For TiCrAlC (P-3m1), the density depends on the biaxial strain in the (0001) plane. Runs with PBE in VASP are used to find where it equals 4.501 g/cm³, within 0.010 g/cm³. The settings open to calculation are -2, -1, 0, +1 and +2 %.

At −1 %, the calculation yields 4.689 g/cm³.

The value so far is too high. It is known that stretching a crystal usually lowers its density. The next setting is therefore +1 %, on the side this points to. It gives 4.559 g/cm³.

By a linear estimate, the target lies at about +1.9 %. The closest setting we can use is +2 %, which gives 4.496 g/cm³.

With 4.496 g/cm³, the run at +2 % satisfies the target of 4.501 g/cm³.

All of these runs are collected in the following table. They appear in the order in which they were carried out.

```
strain (%)  density (g/cm³)
−1                    4.689
1                     4.559
2                     4.496
```